**Selecting one of the crystals that contain iron by its density**

A density of 18.685 g/cm³, within 0.300 g/cm³, is sought among 11 crystals that contain iron. Candidates are calculated one after another with optB88-vdW in VASP.

The table below gives the known mean atomic mass of every candidate.

| candidate | structure | mean atomic mass (u) |
|---|---|---|
| FeNi | WC type | 57.27 |
| Fe2CoPt | P-6m2 | 91.43 |
| FeIr3 | Cu3Au type | 158.13 |
| FeRh | CsCl type | 79.38 |
| AlFe | CsCl type | 41.41 |
| MnFeCoSn | F-43m | 72.11 |
| MnFeCoGe | F-43m | 60.59 |
| FeNi6Pt | P4/mmm | 75.39 |
| Fe3As | Pm-3n | 60.61 |
| FeGe | P2_13 | 64.24 |
| FeNiPt2 | Pmmm | 126.17 |

The search was guided by earlier results for crystals that contain iron. In these, the density is mostly higher where the mean atomic mass is higher.

The search starts with FeNi. The result is 8.508 g/cm³. This lies below the target. A higher mean atomic mass is needed. FeIr3 has 158.13 u and gives 18.646 g/cm³. This is the crystal that was looked for. No further crystals were checked.